The question here is at which strain along the line at right angles to a shortest lattice vector under uniaxial stress the minimum optical phonon frequency of TiSeS (single layer) reaches 139.8 cm⁻¹, within 0.4 cm⁻¹. We answer it with GFN1-xTB calculations in tblite 0.8.0. Runs can be done at 0, +1, +2 and +4 %, but not at any setting in between or beyond.

Our starting point is +2 %, which gives 143.4 cm⁻¹. Since the result is too high and the direction is not yet known, we make a second run at +4 %. The result is 143.8 cm⁻¹. Going this way did not help, so we try the other side at +1 % and get 139.8 cm⁻¹. That is close enough to the target of 139.8 cm⁻¹, so the search ends after three runs.